# Selecting from crystals of four elements by volume per atom

The task: find one of 9 crystals of four elements whose volume per atom is 13.68 Å³, within 0.70 Å³. We calculate candidates one by one with PBEsol in Quantum ESPRESSO 7.5.

Each candidate comes with a known mean atomic mass, listed below.

```
candidate	mean atomic mass (u)
BaSrTi2O6 (I4mm)	41.67
ScGaN2O8 (P-4)	22.56
Pb3TeSeS (I4mm)	143.37
MnNiRhSi (F-43m)	61.16
Cu6TeSeS4 (P3m1)	59.67
Zn5Hg2Te6S (R3m)	108.98
LiHf2AlO6 (Pmm2)	48.69
Zr4Nb2C3N3 (P3m1)	52.40
Ti2NbCN2 (Immm)	38.11
```

For crystals of four elements, earlier results link the two properties: when the mean atomic mass is higher, the volume per atom is mostly larger. We choose candidates with this in mind. Candidate one is Zr4Nb2C3N3. The calculation gives 11.72 Å³. The value falls short. We choose MnNiRhSi, whose mean atomic mass of 61.16 u is higher. The calculation yields 12.13 Å³. Below the target. Next comes Zn5Hg2Te6S, with a higher mean atomic mass of 108.98 u. It gives 28.49 Å³. We stop the search after three runs. The results and the rule behind the search say that the wanted crystal should have a mean atomic mass between 61.16 u and 108.98 u. None of the untried candidates lies there. Among the crystals tried, MnNiRhSi comes closest, at 12.13 Å³.